The task is to find the thickness of a film with (100) faces at which MgZnO2 (Pmn2_1) has an electron affinity of 3.653 eV, within 0.010 eV. For this, calculations are made with PBE in Quantum ESPRESSO. Calculations can be run only at the following settings: 5, 6.6, 8.3 and 9.9 Å.

The first run is made at 6.6 Å, and a value of 3.555 eV is obtained. So far the value is too low. One run is not enough to show which way to go, so the calculation is repeated at 9.9 Å, giving 3.649 eV. The required accuracy has been reached, and the search is finished with two runs.